# Candidates from crystals that contain cobalt with a target maximum zone-centre phonon frequency without LO shift

One candidate at a time, the maximum zone-centre phonon frequency without LO shift of 15 crystals that contain cobalt is calculated with PET-OMat-S in UPET 0.3.1 until one comes to 453 cm⁻¹, within 20 cm⁻¹. Previously calculated mean nearest-neighbour distance for each candidate:

```
candidate    structure  mean nearest-neighbour distance (Å)
AlCoCu            P3m1                                2.488
Mn3Co3Sn2        P-4m2                                2.683
FeCoB2            Imma                                1.957
CoNiCuRu         F-43m                                2.501
In3Co2Ni         P-3m1                                2.707
Mn4FeCo3        P4/mmm                                2.452
CoPtSi2Ge2        R-3m                                2.403
Co2IN             P3m1                                2.006
ZnCoGe2S4       P4/mmm                                2.313
MnFe4Co2Ni3       P4mm                                2.485
CaCoNiGe2        I-4m2                                2.513
Co2NiPt           P4mm                                2.472
FeCoPd            Imm2                                2.494
Co6Cu            P-3m1                                2.455
CoNi2PtB4           Pm                                1.976
```

For crystals that contain cobalt, previous results link a larger mean nearest-neighbour distance to a lower maximum zone-centre phonon frequency without LO shift in most cases, which informs the next choice.

The search starts with CoPtSi2Ge2, which gives 298 cm⁻¹.

Too low. The next choice is Co2IN, whose mean nearest-neighbour distance is smaller at 2.006 Å. It yields 641 cm⁻¹.

Linear estimate: mean nearest-neighbour distance about 2.224 Å. Nearest remaining candidate: ZnCoGe2S4, at 2.313 Å. Result: 456 cm⁻¹.

This is the crystal that was looked for, after three runs.